Calculations with PBEsol in VASP 6.6.1 are used to determine the biaxial strain in the (001) plane at which the volume per atom of Mg2C3 (Pnnm) equals 12.177 Å³, within 0.020 Å³. Runs can be performed at -3.6, -2.4, -1.2 and 0 %, and at no other setting.

The first run, at 0 %, gives 12.480 Å³.
It is known that stretching a crystal usually gives it more volume. As the value was too high, the search moved to −1.2 %, and the result was 12.317 Å³.
Linear estimation from the last two runs places the target near −2.2 %. The closest available setting, −2.4 %, gives 12.168 Å³.
This meets the target within the tolerance. In total, three runs were needed.